Which of 8 crystals of space group P4/mmm that contain nitrogen has a shear modulus of 49 GPa within 4 GPa? Candidates are calculated one at a time with SevenNet-l3i5 in SevenNet 0.13.0.

Known formation energies of the candidates, from earlier calculations, are as follows.

| candidate | formation energy (eV/atom) |
|---|---|
| HfCrN2 | -1.0881 |
| Hf3Ti5N8 | -1.7530 |
| TiCrN2 | -1.0899 |
| HfVN2 | -1.3681 |
| ZrCrN2 | -0.9608 |
| TiVCN | -1.0315 |
| HfTiCN | -1.3261 |
| TaNbN2 | -0.8872 |

Guide for crystals of space group P4/mmm that contain nitrogen: a higher formation energy mostly means a lower shear modulus, according to earlier results. TiVCN is calculated first. Its shear modulus is 149 GPa. To bring the value down, a crystal with a higher formation energy is taken: TaNbN2, at -0.8872 eV/atom. Its result is 31 GPa. By a linear estimate from the last two results, the target lies at a formation energy near -0.9092 eV/atom. ZrCrN2, at -0.9608 eV/atom, is the closest remaining candidate and gives 87 GPa. The formation energy window set by the results and the search rule, -0.9608 eV/atom to -0.8872 eV/atom, contains no untried candidate, so the search ends without a match. The closest result was for TaNbN2, which gave 31 GPa.